## The biaxial strain in the (0001) plane needed for a set minimum direct gap of AlGaO3 (R-3)

Which biaxial strain in the (0001) plane brings the minimum direct gap of AlGaO3 (R-3) to 3.5 eV within 0.1 eV? PBE runs in VASP decide it. Runs are possible only at -1.5, -0.75, 0, +0.75 and +1.5 %.

First run at −1.5 %: 4.1 eV.

With the first run at an end of the range and its value too high, only one direction is left. Running 0 % gives 3.9 eV.

Not yet there, so further on to +0.75 %: 3.7 eV.

By a linear estimate the target lies at about +1.50 %. Next run at +1.5 %, the nearest setting: 3.5 eV.

This is within tolerance, and the search ends after four runs.